At what biaxial strain in the (100) plane is the volume per atom of Al5Ga3N8 (P-4) equal to 11.04 Å³, within 0.02 Å³? We settle this with PET-OMat-S calculations in UPET 0.3.1. Calculations can be done at -3.6, -2.4, -1.2 and 0 % and at no other settings.

At -2.4 %, the first result is 10.77 Å³.

We are too low at the moment. Recall that stretching a crystal usually gives it more volume. Following that, we try 0 % next, which gives 11.05 Å³.

This is within the tolerance, and no further runs are needed.